The search is among 14 crystals that contain lanthanum. The target is a longitudinal speed of sound of 3.640 km/s, within 0.100 km/s. Calculations are made singly, with PET-OMat-S in UPET. Values of mean nearest-neighbour distance from earlier calculations are available for all candidates. They are shown here.

| candidate | structure | mean nearest-neighbour distance (Å) |
|---|---|---|
| LaVMo2 | P2/m | 2.61 |
| La2Ni4Si3Ge | Amm2 | 2.51 |
| La2MgAu2Sn | P3m1 | 2.94 |
| LaNbC2 | R-3m | 2.38 |
| LaMnBiO | P4/nmm | 2.68 |
| LaN | rock salt | 2.65 |
| La2V2O7 | Fd-3m | 2.07 |
| La2CdCu | P4/mmm | 3.23 |
| LaB6 | Pm-3m | 1.86 |
| CsRbLa2Si8 | C2 | 2.69 |
| NaLaNi4Si2 | P-6m2 | 2.48 |
| LaAlAu3Si | P2/m | 2.78 |
| La2VAlO6 | P4/mmm | 2.07 |
| LiLaSb2O7 | I-4m2 | 2.06 |

For crystals that contain lanthanum, earlier results indicate that a larger mean nearest-neighbour distance mostly goes with a lower longitudinal speed of sound. The candidates are chosen with this in mind. For La2VAlO6, taken first, a longitudinal speed of sound of 6.768 km/s is found. The result is too high. A larger mean nearest-neighbour distance is therefore sought. LaAlAu3Si is chosen (2.78 Å), and it gives 3.695 km/s. The target of 3.640 km/s is met by this crystal. The search stops here.